A search over crystals that contain zinc for a given Debye temperature

Using PBEsol in the unnamed plane-wave code, the Debye temperature of 10 crystals that contain zinc is calculated one at a time until one comes to 431.06 K, within 10.00 K.

From earlier calculations, the mean nearest-neighbour distance of each candidate is already known. Here they are:

```
candidate	mean nearest-neighbour distance (Å)
ZnAlSbTe (R3m)	2.63
Zn2AlAgSe3S (Cm)	2.36
MgZn2O3 (P3m1)	1.97
Zn3Al3Sb2AsSe3 (Cm)	2.47
ZnPbSeS (P4/mmm)	2.75
HfTiZn2O6 (R3)	1.95
Mg2Zn2CdTe5 (I-4m2)	2.70
Zn3HgTe3S (Pmm2)	2.50
ZnSnAsP (I2_12_12_1)	2.43
ZnGa2O4 (spinel)	1.98
```

Earlier results for crystals that contain zinc show that those with a larger mean nearest-neighbour distance mostly have a lower Debye temperature, so I used that to guide the choice.

First came Zn2AlAgSe3S. Its Debye temperature came out at 263.80 K. Too low, so the search moved to a smaller mean nearest-neighbour distance. The next candidate, MgZn2O3 with 1.97 Å, gave 437.93 K. With 437.93 K, MgZn2O3 meets the target of 431.06 K. In all, this took two runs.